Calculations with PBEsol in VASP determine at which biaxial strain in the (0001) plane the in-plane stress of Al2Ga3Bi2Sb3 (R3m) comes to 0.86 GPa within 0.20 GPa. The available settings are limited to -2, -1, +1 and +2 %.

The search begins at −1 %, which gives −1.09 GPa.

The current value is too low. Since more stretching needs more tensile stress, the next run uses +2 % and gives 1.91 GPa.

The last two runs define a straight line that meets the target at about +1.0 %. We therefore calculate at +1 %, the nearest option, which gives 0.99 GPa.

This value is within the tolerance, which ends the search.